Finding the biaxial strain in the (10-10) plane that gives B6P (R-3m) a desired mean nearest-neighbour distance

The question here is at which biaxial strain in the (10-10) plane the mean nearest-neighbour distance of B6P (R-3m) reaches 1.739 Å, within 0.002 Å. Calculations with PBEsol in VASP are used to answer it. Calculations are available only at the following settings: -2, -1, 0, +1 and +2 %.

We begin at +1 % and obtain 1.770 Å. With the result too high, we can rely on a simple physical fact: stretching a crystal usually moves its atoms apart. The setting that this suggests next is -1 %, and it gives 1.751 Å. A linear estimate from the last two points puts the target near -2.3 %, so we run at -2 %, the closest setting, and obtain 1.740 Å. With that, the target is met within the tolerance, and the search ends.